### Exercise: setting the mean nearest-neighbour distance of Ti2SnC (P6_3/mmc) by changing the shear strain between [0001] and [1-100]

In this exercise, we look for the shear strain between [0001] and [1-100] at which Ti2SnC (P6_3/mmc) has a mean nearest-neighbour distance of 2.336 Å, to within 0.002 Å. The calculations use PBE in GPAW 26.7.0. In this exercise, calculations are limited to 0, +2.25, +4.5 and +6.75 %.

At 0 %, the first calculation gives 2.350 Å.

With +4.5 %, the next run gives 2.322 Å. This is the only direction left, because the first run used the last setting at one end of the range and its value was too high.

From a straight line through the last two points, the target should lie near +2.3 %. The closest setting we can use is +2.25 %, and there the result is 2.335 Å.

With 2.335 Å at +2.25 %, the target of 2.336 Å is met after three runs.